The target is an effective electron mass of 0.228 mₑ, with a tolerance of 0.020 mₑ. We compute candidates from 11 crystals of space group P1 one after the other, using r2SCAN in VASP. For each candidate, the band gap is known from earlier calculations. The table lists these values.

```
candidate	band gap (eV)
Si5Ge7P16	0.530
Sc4AlGa2BN8	1.939
Na4Mg2SeS3	3.154
Zn4Sn4SbP7	0.716
Cu4SiGeS6	0.790
ZnCdSn2As2P2	0.532
Li4Mg2Sn2SeS7	2.926
Be2SiSnSbAs3	0.559
Zn2CdSe2S	1.691
Zr3Si6Ge3N16	3.297
Ba4SnPb3S8	1.698
```

Earlier results for crystals of space group P1 show that those with a larger band gap mostly have a larger effective electron mass. This guides the choice of the next candidate.

The search opens with Zn4Sn4SbP7. Its effective electron mass is 0.091 mₑ. To raise the result, we pick Cu4SiGeS6, whose band gap is larger at 0.790 eV. The calculation gives 0.228 mₑ. That is within the tolerance, so the search has found its crystal.